The task is to find the pressure at which GaRu (CsCl type) has a phonon-limited resistivity at 300 K of 10.47 μΩ cm, to within 0.07 μΩ cm. The calculations use PBEsol in the unnamed plane-wave code. Keep in mind that runs are possible only at 0, 1.5, 3, 4.5 and 6 GPa.

The starting run at 0 GPa comes out at 11.23 μΩ cm. The first run used a setting at one end of the range, and its value came out too high. That leaves only settings on one side, so the next run uses 1.5 GPa, which gives 10.83 μΩ cm.

Drawing a straight line through the last two points, we expect the target at about 2.8 GPa. At 3 GPa, the nearest setting we can use, the result is 10.46 μΩ cm. Since this lies within the tolerance, we stop here.